Using PET-OMat-S in UPET, we search for the biaxial strain in the (0001) plane at which the density of TiTaAlC (P-3m1) equals 7.63 g/cm³ to within 0.03 g/cm³. In answering this, we are restricted to the settings at which a run can be made, namely -3, -1.5, 0, +1.5 and +3 %.

The search opens with a run at 0 %, which gives 7.78 g/cm³. To correct a value that is too high, we use the fact that stretching a crystal usually lowers its density. It points to +3 % as the next setting, for which we find 7.47 g/cm³.

A straight line through the last two runs reaches the target at about +1.5 %. The nearest available setting is +1.5 %, which gives 7.62 g/cm³. The result therefore lies close enough to the target of 7.63 g/cm³, and we stop after three runs.